We search 13 crystals of four elements for one with a mean nearest-neighbour distance of 2.12 Å, within 0.03 Å, and calculate each candidate in turn with PBEsol in VASP. We start from the mean atomic mass, already known for all candidates:

| candidate | mean atomic mass (u) |
|---|---|
| Co3Ni3Sn4S4 (Cm) | 68.3 |
| NbPdW2Si5 (Cm) | 78.6 |
| Y3Al4GaO12 (R3) | 31.8 |
| Sc2ZnSnN4 (Pm) | 41.3 |
| BaCaGa2Bi2 (P2/m) | 122.5 |
| NaSb3H2O9 (P-1) | 35.6 |
| K2WSnO6 (P4/mmm) | 47.7 |
| YAl4InN6 (P3m1) | 33.0 |
| BaCoSeO (Cmcm) | 72.8 |
| TiVMo2N4 (P3m1) | 43.3 |
| Y3Al3In2N8 (Cm) | 43.1 |
| MgMnCo2Ag2 (P2_1/m) | 68.8 |
| BaSrCdO3 (Imm2) | 64.2 |

Among crystals of four elements, a higher mean atomic mass mostly goes with a larger mean nearest-neighbour distance, according to earlier results. This guides which candidate we try. Our first calculation, for NaSb3H2O9, yields 1.66 Å. The value falls short, and BaCoSeO (mean atomic mass 72.8 u, which is higher) comes next, giving 2.27 Å. Fitting a straight line to the last two results gives about 63.7 u for the mean atomic mass. The closest candidate left is BaSrCdO3 (64.2 u), which yields 2.30 Å. The result for BaSrCdO3 runs against the rule of thumb, so other factors besides the mean atomic mass play a part. We need a lower result, so we take K2WSnO6, with a lower mean atomic mass of 47.7 u. The calculation gives 2.11 Å. So this crystal is the one we look for, found after four runs.